Our question concerns ScNi (CsCl type): for which pressure is its lattice parameter a equal to 3.05 Å, within a tolerance of 0.01 Å? We answer it by calculation, using GPAW 26.7.0 with LDA. It should be kept in mind that runs are possible at 0, 4, 8 and 12 GPa and at no other settings.

To begin with, we try 0 GPa, and the result is 3.08 Å.

The value so far is too high. We know that pressure usually shortens the lattice parameters, so the next setting to try is 4 GPa. It gives 3.05 Å. With this result the target is met within the tolerance. In total the search required two runs.